Worked exercise: searching crystals of space group Pmn2_1 for a given density

Problem: among 14 crystals of space group Pmn2_1, find one with a density within 0.20 g/cm³ of 9.98 g/cm³. Method: CHGNet 0.3.0, in the chgnet package, calculating one candidate after another. For each candidate, the mean atomic mass is known in advance. It is listed here.

```
candidate  mean atomic mass (u)
TaNbO5                       51
V2CoRuSi2                    53
HfSnO4                       60
MnNF                         29
TiSnO4                       38
NiPtSiGe                     89
SiGeO4                       27
HfVO4                        49
CuAg2Sn                      99
MnCoB2                       34
ZrGeO4                       38
VWO5                         45
ZrSnO4                       46
GaInP2                       62
```

For crystals of space group Pmn2_1, earlier results suggest that the density tends to be higher when the mean atomic mass is higher. We let this guide the search. We start with HfSnO4. The calculation gives 7.89 g/cm³. Too low. We therefore choose NiPtSiGe, whose mean atomic mass is higher (89 u), and find 10.08 g/cm³. The result fits the target of 9.98 g/cm³, so this is the crystal we wanted. In all, the search took two runs.